# Locating a chosen transverse speed of sound among crystals of three elements

Among 9 crystals of three elements, we look for one whose transverse speed of sound comes to 1.51 km/s, allowing 0.08 km/s. The transverse speed of sound is obtained with PET-OMAD-S in UPET 0.3.1, candidate by candidate.

For every candidate the mean nearest-neighbour distance is already known from earlier calculations. The table below collects these values.

| candidate | mean nearest-neighbour distance (Å) |
|---|---|
| La3Te2S (I4/mmm) | 2.97 |
| La3ScP4 (Pm-3m) | 2.93 |
| HfPdSn (half-Heusler) | 2.72 |
| ZrSiC2 (P3m1) | 1.99 |
| GaAlAs2 (R3m) | 2.46 |
| AlAgSe2 (I-42d) | 2.46 |
| Ga3CdPt2 (Pn-3m) | 2.62 |
| HfSnS4 (Imma) | 2.54 |
| GaMo6P (Pm-3) | 2.49 |

Within crystals of three elements, earlier results show the transverse speed of sound mostly falling as the mean nearest-neighbour distance rises, so that a larger mean nearest-neighbour distance points to a lower transverse speed of sound. This guides the selection. We begin with HfSnS4, which gives 2.35 km/s. With the last value too high, La3ScP4 is taken next, as its mean nearest-neighbour distance (2.93 Å) is larger. The calculation yields 2.25 km/s. The result lies above the target. The next candidate therefore has a larger mean nearest-neighbour distance, namely La3Te2S at 2.97 Å, and gives 1.55 km/s. Here the target of 1.51 km/s is met, and the crystal in question has been found after three runs.